### Tuning the minimum direct gap of Ti3GeO8 (P312) by strain along [0001] under uniaxial stress

For Ti3GeO8 (P312), the strain along [0001] under uniaxial stress is sought at which the minimum direct gap equals 3.597 eV within a tolerance of 0.004 eV. The minimum direct gap is calculated with PBEsol using VASP. Calculations are available only at -4.5, -3, -1.5 and 0 %.

The first run, at 0 %, gives 3.531 eV. A value that is too low at the very edge of the range leaves only one direction open. Accordingly, -1.5 % is tried next, with a result of 3.569 eV.

A straight line through the two most recent results suggests the target near -2.6 %. The closest available setting is at -3 %, and there the value is 3.599 eV. This satisfies the tolerance. The search therefore ends, having required three runs in total.

The following table gives all runs in the order in which they were made.

| strain (%) | minimum direct gap (eV) |
|---|---|
| 0 | 3.531 |
| -1.5 | 3.569 |
| -3 | 3.599 |